The search varies the pressure until the band gap of In3TeSeS (Cm) matches 0.71 eV within 0.01 eV, using r2SCAN+D3(BJ) in VASP 6.6.1. Runs are possible at 0, 1.5, 3 and 4.5 GPa only.

At 4.5 GPa, the first calculation gives 0.68 eV. The first result, from a setting at the end of the range, lies below the target. The remaining settings all lie on one side, and the search picks 3 GPa from them. This run returns 0.71 eV. This result is close enough to 0.71 eV, and the search ends after two runs.